# Finding the biaxial strain in the (001) plane that gives ScAlGaInO6 (Cm) a specified band gap

For ScAlGaInO6 (Cm), the biaxial strain in the (001) plane is sought at which the band gap equals 2.374 eV within a tolerance of 0.020 eV. The calculations are done with PBEsol in SIESTA 5.4.2. All calculations use crystal structures that had previously been relaxed with PBE. The settings for which runs can be made are limited to -1.5, -0.75, 0, +0.75 and +1.5 %. Values between or beyond these cannot be calculated.

The search begins at 0 %, where the result is 2.588 eV.

The value is too high, but the direction in which to move is not yet known. A second run is therefore made at −1.5 %, giving 2.706 eV.

The last step took the result further from the target, so the search turns to +1.5 %, on the other side. It gives 2.375 eV.

This lies within the tolerance of the target value, and no further runs are needed.